**Finding a given volume per atom among crystals of space group P6_322**

The task is to find, among 14 crystals of space group P6_322, one with a volume per atom of 18.647 Å³, within 0.500 Å³. Candidates are calculated one by one with SevenNet-0 in SevenNet 0.13.0. Already known for all candidates is the mean atomic mass, listed here:

| candidate | mean atomic mass (u) |
|---|---|
| Zr3N | 72 |
| Mg3N | 22 |
| GeO2 | 35 |
| Sc3O | 38 |
| CO2 | 15 |
| Fe3N | 45 |
| Nb3CoS6 | 53 |
| Ni3N | 48 |
| Co3N | 48 |
| SnO2 | 50 |
| Y3O | 71 |
| Zr3O | 72 |
| Zr3C | 71 |
| SiO2 | 20 |

For crystals of space group P6_322, mean atomic mass and volume per atom mostly rise together in earlier results. A higher mean atomic mass thus points to a larger volume per atom. This rule is limited to crystals of space group P6_322.

First comes Fe3N. The calculated volume per atom is 10.132 Å³.

The value falls short. A higher mean atomic mass should help, so Zr3O (72 u) is next. It gives 18.264 Å³.

This crystal meets the target. No further candidates are needed.